**Finding a crystal with a given density among crystals of space group Pm that contain phosphorus**

In this exercise, we search 10 crystals of space group Pm that contain phosphorus for one with a density of 5.254 g/cm³, to within 0.070 g/cm³. Each candidate is calculated separately with PBE in GPAW. The table below lists the mean atomic mass of each candidate, which is already known.

```
candidate,mean atomic mass (u)
Al3InAs2P2,50.94
Be2Ge2AsP3,41.39
AlIn3As2P2,72.90
Al4Sb2AsP,57.17
AlBP2,24.93
Cu6AsPS8,46.48
In3SbAsP,95.35
Ga4Sb2AsP,78.54
In4Sb2AsP,101.09
Al4SbAs2P,51.31
```

We pick candidates with one trend in mind. In earlier results for crystals of space group Pm that contain phosphorus, a higher mean atomic mass mostly came with a higher density.

We start with Be2Ge2AsP3. Its density is 3.710 g/cm³. The value is too low, so we choose Ga4Sb2AsP, which has a higher mean atomic mass of 78.54 u. The calculation gives 5.000 g/cm³. That is too low, so the next candidate should have a higher mean atomic mass: In3SbAsP, with 95.35 u. It gives 5.199 g/cm³. That meets the target of 5.254 g/cm³ within the tolerance, so this is the crystal we wanted.